The question was which of 10 crystals that contain barium had an effective hole mass of 0.62 mₑ, within 0.09 mₑ. I calculated the effective hole mass for one candidate at a time with GLLB-SC in GPAW 26.7.0. The structures were not relaxed in these runs, as that had already been done with PBE. The band gap of each candidate was already known from earlier calculations:

```
candidate	structure	band gap (eV)
BaMgTeS	R3m	3.368
BaSrMg4Bi4	P-3m1	1.317
BaCd2P2	P-3m1	1.358
BaPSe3	P2_1/c	3.719
Ba5Sr3Zn4S12	Pm	4.029
Ba2MgB6O12	R-3	9.032
BaSrMg4Sb4	P-3m1	1.913
Ba2MgF6	P-3m1	10.646
BaClF	P4/nmm	9.567
BaSbCl	Cc	0.722
```

I relied on a trend seen in earlier results for crystals that contain barium: a larger band gap mostly came with a larger effective hole mass.

1. My first pick was BaClF, with a result of 1.80 mₑ.
2. That was too high, so I took a crystal with a smaller band gap next: Ba5Sr3Zn4S12, with a band gap of 4.029 eV. It gave 0.89 mₑ.
3. A straight line through the last two results put the target at a band gap of about 2.386 eV. Of the crystals left, BaSrMg4Sb4 came nearest (1.913 eV), and it gave 0.28 mₑ.
4. From a linear estimate based on the last two results, the target corresponded to a band gap of roughly 3.092 eV. The closest remaining candidate was BaMgTeS, at 3.368 eV, which gave 0.56 mₑ.

Since that was close enough to 0.62 mₑ, this crystal was the one sought.